# Which of the crystals that contain niobium meets the density target

Goal: find which of 13 crystals that contain niobium has a density of 4.53 g/cm³, within 0.20 g/cm³. The density is calculated for one candidate at a time with PBEsol in the unnamed code.

The table gives the mean atomic mass of each candidate, known in advance.

| candidate | mean atomic mass (u) |
|---|---|
| NbAl2Ni (I-4m2) | 51.4 |
| NbSi3N4 (Pm-3m) | 29.1 |
| NaNbO3 (R3m) | 32.8 |
| Nb3Co3Si2GeSn (Pm) | 70.3 |
| TaNbC2 (Pmma) | 74.5 |
| Nb3S4 (P6_3/m) | 58.1 |
| TiNbAsC (P4/mmm) | 56.9 |
| NbSb2O6 (Pbca) | 48.0 |
| DyNbO4 (P2/c) | 53.2 |
| NbSiC (P4/nmm) | 44.3 |
| NaNbO3 (R3c) | 32.8 |
| Zr3HfNb4N8 (P-6m2) | 58.5 |
| ScNbRu2 (Heusler) | 85.0 |

Among crystals that contain niobium, a higher mean atomic mass has mostly gone with a higher density in earlier results, so that guides which candidate to try. A first calculation for ScNbRu2 gives 9.07 g/cm³. Since the value is too high, NbSb2O6 is tried next for its lower mean atomic mass of 48.0 u. It gives 5.86 g/cm³. That is too high, so the next candidate should have a lower mean atomic mass: NaNbO3 (R3m), with 32.8 u, which gives 4.40 g/cm³. That matches the target of 4.53 g/cm³ within the tolerance. Search done after three runs.